The task is to find, among 10 films with (0001) faces, one with an ionisation energy of 4.00 eV, to within 0.20 eV. Each candidate is calculated separately with PBE in GPAW. The crystal structures were relaxed beforehand with PBEsol, a different method from the one used for the values here. The following table collects the band gap of the candidates from earlier calculations.

```
candidate	crystal structure	film	band gap (eV)
C(0001)	P6_3/mmc	18.7 Å, H-capped	2.25
Na3Bi(0001)	P6_3/mmc	4.8 Å	0.20
GeO2(0001)	P3_221	7.6 Å	2.83
CaCd2Sb2(0001)	–	8 Å, Cd at the surface	0.72
Si15P2N18(0001)	–	7 Å, P at the surface	1.37
Sb(0001)	R-3m	3.7 Å	0.98
CaMg2Sb2(0001)	–	8 Å, Mg at the surface	1.49
TiZnO3(0001)	R-3	9.2 Å	3.21
Si2SO3(0001)	–	7 Å, S at the surface	3.07
SnO2(0001)	P3_221	8.3 Å	1.81
```

Within films with (0001) faces, the ionisation energy has mostly been higher where the band gap is larger, according to earlier results. This rule, limited to films with (0001) faces, steers the choice of candidates.

For GeO2(0001), the first candidate, the calculated ionisation energy is 8.19 eV. Because this is too high, we try CaCd2Sb2(0001), which has a smaller band gap (0.72 eV), and obtain 4.08 eV. This crystal is the one that was looked for, so the search ends here.